### Matching a set elastic constant C11 within crystals that contain aluminium

This entry identifies which of 13 crystals that contain aluminium has an elastic constant C11 of 394.5 GPa, within 10.0 GPa. It calculates the elastic constant C11 for one candidate at a time with MACE-MPA-0 in MACE.

For each candidate, the formation energy is already known from earlier calculations:

<table>
<tr><th>candidate</th><th>formation energy (eV/atom)</th></tr>
<tr><td>AlGa2SbP4 (P-4m2)</td><td>-0.253</td></tr>
<tr><td>Sc2AlN3 (P-3m1)</td><td>-1.675</td></tr>
<tr><td>Ca2AlRuO6 (Fm-3m)</td><td>-2.419</td></tr>
<tr><td>Ca4AlGa3Si4H4 (P3m1)</td><td>-0.419</td></tr>
<tr><td>AlB4PN4 (R3m)</td><td>-0.685</td></tr>
<tr><td>Al2Au3Pd3 (R-3m)</td><td>-0.453</td></tr>
<tr><td>TaAlFe2 (Heusler)</td><td>-0.419</td></tr>
<tr><td>Al5Ni4Cu (P-6m2)</td><td>-0.388</td></tr>
<tr><td>NbAl5 (R-3c)</td><td>-0.273</td></tr>
<tr><td>BaAl2SnO6 (R3)</td><td>-2.536</td></tr>
<tr><td>NbAl5Ni2 (I4/mmm)</td><td>-0.524</td></tr>
<tr><td>AlInAu6 (P4/mmm)</td><td>-0.147</td></tr>
<tr><td>Al2Ga2Sb3As (P-4m2)</td><td>-0.198</td></tr>
</table>

For crystals that contain aluminium, earlier results link a higher formation energy to a lower elastic constant C11 in most cases. The choice of the next candidate follows this trend. The first result, for NbAl5Ni2, is 244.6 GPa. The value is too low, so Sc2AlN3, with a lower formation energy of -1.675 eV/atom, comes next and gives 421.9 GPa. That is too high, so the next candidate has a higher formation energy: AlB4PN4, with a formation energy of -0.685 eV/atom. It gives 399.2 GPa. The crystal therefore fits the target, which ends the search.